### Screening crystals that contain zirconium by their minimum direct gap

This search asks which of 9 crystals that contain zirconium reaches a minimum direct gap of 2.2 eV, within 0.1 eV. We use PBE in GPAW 26.7.0 and calculate one candidate at a time.

Before starting, it helps to look at the mean nearest-neighbour distance of the candidates, which earlier calculations have already provided.

```
candidate         structure  mean nearest-neighbour distance (Å)
Zr3HfS8               P-42m                               2.5451
RbZr2BiO6            P4/mmm                               2.2383
ZrTiSi2O8                P1                               1.6919
Ca2ZrPbO6            P4/mmm                               2.2417
ZrSnO3     cubic perovskite                               2.2538
Sr2ZrSnO6            P4/mbm                               2.1881
Zr2HfTiO8             I-42m                               1.9868
ZrSi7C8                  Pm                               1.9111
ZrHfTi2O8             I-4m2                               1.8635
```

A useful guide here comes from earlier results for crystals that contain zirconium. In these, a larger mean nearest-neighbour distance is mostly found together with a smaller minimum direct gap, and we chose candidates accordingly.

We start with RbZr2BiO6. Its minimum direct gap is 2.6 eV.

That is too high. The next candidate should have a larger mean nearest-neighbour distance, so we choose ZrSnO3, with 2.2538 Å, and obtain 1.8 eV.

That lies below the target, so we move to Ca2ZrPbO6, which has a smaller mean nearest-neighbour distance of 2.2417 Å. The calculation gives 2.2 eV.

This is the crystal we were looking for, so the search ends here after three runs.